Calculations with MACE-MPA-0 in MACE, one candidate at a time, are used to find which of 11 crystals of space group P6_3/mmc has a transverse speed of sound of 2.74 km/s, allowing 0.05 km/s.

Earlier calculations already provide the mean nearest-neighbour distance of each candidate, listed in the table below.

| candidate | mean nearest-neighbour distance (Å) |
|---|---|
| ThPd3 | 2.898 |
| Ti2RuC | 2.254 |
| W2GeC | 2.267 |
| AlW4C3 | 2.212 |
| Ta4Al3C6 | 2.093 |
| Zn4Ga2O7 | 1.986 |
| AlInCu2O5 | 1.968 |
| BaAuBi | 3.145 |
| Zr2RuC | 2.433 |
| Na2AgSn | 3.053 |
| Hf2RuC | 2.399 |

Among crystals of space group P6_3/mmc, the mean nearest-neighbour distance and the transverse speed of sound tend to move in opposite directions in earlier results, so a larger mean nearest-neighbour distance points to a lower transverse speed of sound. This helps decide where to look.

The search starts with Hf2RuC, which gives 2.39 km/s.

Since the value is below the target, the search moves to a crystal with a smaller mean nearest-neighbour distance, namely AlW4C3 (2.212 Å), which gives 2.73 km/s.

This is within the tolerance of the target value, so this crystal is the answer.